Screening crystals of two elements for a crystal with a given density

Which of 12 crystals of two elements has a density of 13.22 g/cm³, within 0.40 g/cm³? We calculate the density one candidate at a time with PBE in VASP.

The table below gives the known mean atomic mass of every candidate.

```
candidate           mean atomic mass (u)
Nb3Sn (Pm-3n)                       99.4
Au4S (P-43m)                       164.0
TaN (Pm-3m)                         97.5
ReCl3 (Pm-3n)                       73.1
Hf2As3 (Pm-3m)                     116.3
ScF (P6/mmm)                        32.0
ErCl (zinc blende)                 101.4
Rb2Cu (P6/mmm)                      78.2
As5S (P6/mmm)                       67.8
Rh2Ru (P4/mmm)                     102.3
WS2 (rutile)                        82.7
MgS (I4/mcm)                        28.2
```

The choice is guided by earlier results for crystals of two elements, where a higher mean atomic mass mostly went along with a higher density. Candidate one: TaN. Result: 12.65 g/cm³. The result is below the target, which points to a crystal with a higher mean atomic mass. For Rh2Ru, with a mean atomic mass of 102.3 u, the value obtained is 11.36 g/cm³. Contrary to the rule of thumb, Rh2Ru takes us further from the target. The mean atomic mass is clearly not the only factor, and we continue. Because the result is too low, Hf2As3 is calculated next. Its mean atomic mass of 116.3 u is higher, and it yields 7.58 g/cm³. Hf2As3 does not follow the rule of thumb: its result lies further from the target. Other things besides the mean atomic mass matter, and the search continues. Because the result is too low, Au4S is calculated next. Its mean atomic mass of 164.0 u is higher, and it yields 13.21 g/cm³. That matches the target within the tolerance. This crystal is the one we were looking for.